Finding the pressure that gives HfTa2SiC2 (P-3m1) a chosen volume per atom

Using vdW-DF-cx in SIESTA, I searched for the pressure at which HfTa2SiC2 (P-3m1) has a volume per atom of 13.29 Å³, within 0.03 Å³. My runs can be set up at 0, 2.5, 5 and 10 GPa and nowhere else.

A first calculation at 0 GPa gives 13.41 Å³.

So far the value is too high. Since pressure lowers the volume per atom, I moved to 5 GPa, which gives 13.13 Å³.

Drawing a straight line through the last two points puts the target at about 2.1 GPa. At 2.5 GPa, the closest available setting, the result is 13.27 Å³.

With this result the search is finished, after three runs in total.